Task: find which of 12 films with (010) faces has an ionisation energy of 6.84 eV, within 0.20 eV. The ionisation energy is calculated for one candidate at a time, with r2SCAN in the unnamed plane-wave code. All geometries come from a prior relaxation with PBEsol.

Earlier runs already give the band gap for all candidates. See the table.

| candidate | crystal structure | film | band gap (eV) |
|---|---|---|---|
| ZrTiPb2O6(010) | Amm2 | 16.0 Å | 2.872 |
| Al3SbAsP(010) | Cm | 4.1 Å | 2.106 |
| HfTiO4(010) | Pc | 4.9 Å | 3.877 |
| Sr3Fe2O5(010) | Immm | 3.8 Å | 0.952 |
| AlGa4As4P(010) | Cm | 7.9 Å | 1.321 |
| GeTe2O6(010) | P2_1/c | 6.9 Å | 3.045 |
| Na2Ag3Cl5(010) | C2/m | 5.9 Å | 2.572 |
| AlIn2Cu3O6(010) | C2/m | 9.5 Å | 0.495 |
| SnO2(010) | Pbca | 14.5 Å | 1.996 |
| NbAlO4(010) | Pnc2 | 9.2 Å | 3.264 |
| AlIn2SbP2(010) | Imm2 | 10.6 Å | 0.619 |
| GaInAsP(010) | Cm | 10.2 Å | 1.169 |

Guide for the choice: among films with (010) faces, a larger band gap has mostly come with a higher ionisation energy in earlier results.

Start: GaInAsP(010), with an ionisation energy of 5.30 eV.

The result is below target. We move to a larger band gap and pick Al3SbAsP(010) (2.106 eV). Result: 5.80 eV.

Below target. Next candidate: ZrTiPb2O6(010), whose band gap is larger at 2.872 eV. Result: 5.69 eV.

The run on ZrTiPb2O6(010) did not follow the band gap trend. The result moved away from the target. The search goes on. Falling short of the target, I turned to a crystal with a larger band gap, NbAlO4(010) at 3.264 eV. It gives 7.63 eV.

The last two results, on a straight line, point to a band gap of about 3.104 eV. GeTe2O6(010) (3.045 eV) is nearest and gives 6.89 eV.

This is the crystal that was looked for. The search ends after five runs.